Finding the share of C replaced by Si at which C (diamond) reaches a set density

Target for C (diamond): a density of 2.553 g/cm³, within 0.060 g/cm³. I vary the share of C replaced by Si and calculate each setting with PET-OMAD-S in UPET. Runs are possible at 0, 25, 62.5, 87.5 and 100 % only, so I have to work with those points.

At 62.5 % the first run gives 2.927 g/cm³. The value is above the target, but one point is not enough to know which way to go. At 25 % I get 3.359 g/cm³. Drawing a straight line through the last two results, I expect the target near 95 %. I run the closest setting, 100 %, and get 2.325 g/cm³. Taking the last two points as a straight line puts the target at roughly 83 %, so I go to 87.5 %, the nearest setting. It gives 2.519 g/cm³. The result matches the target of 2.553 g/cm³ closely enough, so I end the search.